### Matching a wanted minimum direct gap within crystals that contain hydrogen

This search looks for a crystal with a minimum direct gap of 3.531 eV, within 0.200 eV, among 11 crystals that contain hydrogen. Each candidate in turn gets an r2SCAN calculation in VASP 6.6.1.

The following table gives the mean atomic mass of the candidates, known before the search.

| candidate | structure | mean atomic mass (u) |
|---|---|---|
| Na3SiH7 | P4/mbm | 9.46 |
| KBe2BH2O3 | R32 | 13.11 |
| HgSnH2O4 | Pmc2_1 | 48.16 |
| YH2Cl | P6/mmm | 31.59 |
| GaHO2 | P2_13 | 25.68 |
| KHF2 | I4/mcm | 19.53 |
| Na2InH4ClO4 | P4/nmm | 22.02 |
| NaAuH2S2 | Pm | 47.68 |
| Rb2CaH4 | I4/mmm | 30.72 |
| BaGaGeH | P3m1 | 70.17 |
| Cs2HI | P4/mbm | 98.43 |

Earlier results for crystals that contain hydrogen show that those with a higher mean atomic mass mostly have a smaller minimum direct gap. This guides the choice of the next candidate.

A calculation on NaAuH2S2 opens the search and returns 1.461 eV. This is too low, so the next candidate has a lower mean atomic mass: Na2InH4ClO4, at 22.02 u. It gives 4.113 eV. From a straight line through the two latest points, the target lies at a mean atomic mass of about 27.65 u. Among the rest, GaHO2 with 25.68 u is closest. It returns 3.545 eV. That identifies the crystal in question, which ends the search after three runs.